**A target elastic constant C12 among crystals that contain lead**

For a set of 9 crystals that contain lead, the task is to find one with an elastic constant C12 of 48.1 GPa, within 3.0 GPa. Candidates are calculated one by one with PBE in VASP 6.6.1.

Earlier calculations give the following values of formation energy for the candidates.

```
candidate                  formation energy (eV/atom)
YPb3 (Cu3Au type)                               -0.30
Li2MgPbP2O8 (P-3)                               -2.34
Li4PbSe2I2 (P4/mmm)                             -1.03
Pb3TeSeS (P3m1)                                 -0.49
ZrHfPb2O6 (R3m)                                 -2.55
CdPbSe2 (R-3m)                                  -0.52
BaPbO3 (cubic perovskite)                       -1.66
NbAlPb2O6 (P4/mmm)                              -2.15
Ba2SnPbO6 (P4/mmm)                              -1.91
```

For crystals that contain lead, earlier results show that a higher formation energy mostly goes with a lower elastic constant C12, and the choice of candidates followed this trend.

Ba2SnPbO6 is calculated first, with a result of 57.1 GPa.

The result is above the target, so we choose a crystal with a higher formation energy, namely BaPbO3 (-1.66 eV/atom). It gives 47.5 GPa.

This is within the tolerance, and the search ended after two runs with this crystal.